Sr2MgWO6 (Fm-3m): finding the biaxial strain in the (001) plane that gives the wanted band gap

At what biaxial strain in the (001) plane does the band gap of Sr2MgWO6 (Fm-3m) reach 3.08 eV, within 0.01 eV? We answer this with r2SCAN calculations in GPAW. Keep the available settings in mind. They are 0, +1.2, +2.4 and +3.6 %, and nothing in between.

First run: at 0 %, we get 3.28 eV. Since the first setting was at the end of the list and gave a value that is too high, the remaining settings all lie on one side. We take +1.2 %. The result is 3.20 eV.

The last step helped but did not reach the target. We go further, to +3.6 %. It gives 3.08 eV. That is within the tolerance, so the search stops here.

The following table sums up the runs. Rows follow the order in which they were made.

```
strain (%)  band gap (eV)
0                    3.28
1.2                  3.20
3.6                  3.08
```